## Screening single layers by effective hole mass

Among 10 single layers, which one reaches an effective hole mass of 0.520 mₑ within 0.040 mₑ? The effective hole mass is calculated for a single candidate at a time, using PBE in GPAW 26.7.0. The crystal structures had been relaxed with PBEsol before these calculations. The table below gives the minimum direct gap for each candidate, as obtained in earlier calculations.

```
candidate,minimum direct gap (eV)
W2Se3S,1.69
GaIn2Sb3S9,1.30
Ti2Se3S,0.43
As2Te3,0.97
Sc2Bi2Te5Se,1.12
Sb2Te2S,0.91
HgSbSeS2,1.08
LiBiCl4,3.15
Ga3H2N3,1.44
ScSbSe3,1.46
```

For single layers, earlier results suggest that the effective hole mass is mostly larger where the minimum direct gap is larger. We let this guide the search.

We start with Ti2Se3S, which gives 0.399 mₑ.

That is too low, so next comes a crystal with a larger minimum direct gap: Sb2Te2S, whose minimum direct gap is 0.91 eV. It gives 0.337 mₑ.

The result for Sb2Te2S moved away from the target, against the rule of thumb, so the minimum direct gap is not all that counts. We carry on with the search. To bring the result up, we choose GaIn2Sb3S9, whose minimum direct gap is larger at 1.30 eV. The calculation gives 0.532 mₑ.

Its value matches the target of 0.520 mₑ within the tolerance, so this is the crystal the search was meant to find.